We seek the biaxial strain in the (0001) plane at which AlGaBiSb (P3m1) has a mean nearest-neighbour distance of 2.733 Å, to within 0.002 Å, and determine it with PBE calculations in VASP. Calculations are available only at the following settings: -1.5, -0.75, 0, +0.75 and +1.5 %.

The first run, at -0.75 %, gives 2.717 Å. It helps here to recall that stretching a crystal usually moves its atoms apart. The value obtained so far is too low, so the next run uses 0 %, on the side this indicates, and yields 2.727 Å.

A linear estimate from the last two runs places the target near +0.45 %. We take the nearest available setting, +0.75 %, and obtain 2.734 Å. With this result inside the tolerance, the search is complete. It took three runs.

For reference, the runs are gathered below in the sequence in which they were performed.

\begin{tabular}{lr}
\hline
strain (\%) & mean nearest-neighbour distance (Å) \\
\hline
-0.75 & 2.717 \\
0 & 2.727 \\
0.75 & 2.734 \\
\hline
\end{tabular}